The mean nearest-neighbour distance of NbP (I4_1md) as we varied the thickness of a film with (110) faces

We used GPAW with PBEsol to work out which thickness of a film with (110) faces gave NbP (I4_1md) a mean nearest-neighbour distance of 2.4427 Å, allowing 0.0010 Å either way. Only the settings 3.5, 5.9, 8.2 and 10.6 Å are admissible for the calculations.

We opened with a run at 8.2 Å. It returned 2.4607 Å. Since the result was too high and one run said nothing about the direction, the next run went at 10.6 Å. It came out at 2.4667 Å.

That was the wrong way. The next run was at 5.9 Å, on the opposite side, and came out at 2.4516 Å. The direction was right, but we had not gone far enough. We continued to 3.5 Å, which came out at 2.4428 Å. That landed within the tolerance, which ended the search.